### Finding the share of Ni replaced by Pd that gives NiSi2 (fluorite) a desired maximum zone-centre vibration frequency

We want to find the share of Ni replaced by Pd at which NiSi2 (fluorite) has a maximum zone-centre vibration frequency of 340 cm⁻¹, to within 3 cm⁻¹, using PET-OMat-S calculations in UPET. Calculations are available only at the following settings: 0, 25, 50, 75 and 100 %.

The search opens with a run at 100 %, which gives 322 cm⁻¹. The opening run was placed at the edge of the range of settings. Its result fell short of the target, which leaves only the settings on one side to explore. Moving to 75 % gives 342 cm⁻¹. With that, the target is met within the tolerance, and the search ends.